### Looking for the right effective hole mass among crystals of three elements

Which of 11 crystals of three elements has an effective hole mass of 1.156 mₑ, within 0.020 mₑ? We calculate the effective hole mass with PBEsol in Elk 10.4.9, one candidate at a time.

For each candidate, the band gap is known from earlier calculations, as shown in the table.

```
candidate     structure  band gap (eV)
Ca4SO3            Pm-3m           2.76
K4HF3             Pm-3m           4.10
Al2SbP              R3m           0.37
CaZn2P2           P-3m1           0.73
TiRuTe     half-Heusler           0.75
InAlSb2            P3m1           0.40
Al4SbAs3          P-43m           0.64
Al2InAs3          I-4m2           0.98
Al2InSb3          I-4m2           0.76
Mg3Ag2Se4         P-43m           0.70
HfCoBi     half-Heusler           1.02
```

Earlier results for crystals of three elements show that those with a larger band gap mostly have a larger effective hole mass. We use this to guide the choice. For Al4SbAs3, our first candidate, the calculation gives 0.197 mₑ. That is too low, so the next candidate should have a larger band gap: K4HF3, with 4.10 eV. It gives 1.170 mₑ. We are within the tolerance now, so the search stops here with this crystal after two runs.